Which of 10 crystals of space group P-6m2 that contain ruthenium has an elastic constant C44 of 125.28 GPa, within 3.00 GPa? To answer this, the elastic constant C44 is calculated for one candidate at a time with PET-OMAD-S in UPET. Earlier calculations give the mean nearest-neighbour distance of each candidate, as listed below.

```
candidate,mean nearest-neighbour distance (Å)
TiRuWC,2.244
NbRuCN,2.029
NiPtRu2,2.567
Ru6WMo,2.672
HfRuWC,2.306
NiRu2Mo,2.589
LaRu3SiSb,2.623
CuRu3,2.603
PtRu5,2.617
NiIrRu2,2.572
```

Earlier results for crystals of space group P-6m2 that contain ruthenium show that those with a larger mean nearest-neighbour distance mostly have a higher elastic constant C44, and this guides the choice. The first candidate is NbRuCN, with a calculated elastic constant C44 of 37.61 GPa. Because the last result is too low, LaRu3SiSb is chosen next for its larger mean nearest-neighbour distance, 2.623 Å. It yields 83.44 GPa. Since the result falls short of the target, the next candidate is Ru6WMo, with a larger mean nearest-neighbour distance of 2.672 Å. Its result is 127.54 GPa. This crystal is therefore the one sought, and the search ends.